The task is to find, among 10 films with (100) faces that contain phosphorus, a crystal whose ionisation energy is 5.187 eV within 0.060 eV. I run PBE in CP2K for one candidate after another.

For each candidate, the band gap is known from earlier work, and I collect the values in the following table.

| candidate | crystal structure | film | band gap (eV) |
|---|---|---|---|
| Al6SbAsP4(100) | – | 8 Å, Sb at the surface | 1.21 |
| Al2InP3(100) | Imm2 | 8.0 Å | 1.55 |
| ScPO4(100) | I-4 | 11.4 Å | 2.69 |
| Si2Ge2PN3O2(100) | – | 10 Å, P at the surface | 1.89 |
| In5AsP4(100) | Imm2 | 8.5 Å | 1.13 |
| AlPO4(100) | I-4 | 10.2 Å | 3.82 |
| Na3PSe4(100) | P-42_1c | 18.4 Å | 1.23 |
| Al3Sb2P(100) | I-4m2 | 4.2 Å | 1.19 |
| Ga4InP5(100) | Imm2 | 7.9 Å | 1.34 |
| Al6AsP4N(100) | – | 8 Å, N at the surface | 1.38 |

Earlier results for films with (100) faces that contain phosphorus show that those with a larger band gap mostly have a higher ionisation energy. I use this to choose the next candidate.

Starting with Ga4InP5(100), I find 5.348 eV. Too high. The next candidate should have a smaller band gap, so I pick Al6SbAsP4(100) (1.21 eV), which gives 5.409 eV. Against the rule of thumb, Al6SbAsP4(100) takes me further from the target. The band gap alone does not decide the result, and I go on. Since the value is too high, I move to In5AsP4(100), whose band gap is smaller at 1.13 eV. The result is 5.226 eV. This is the crystal I was looking for, so the search ends after three runs.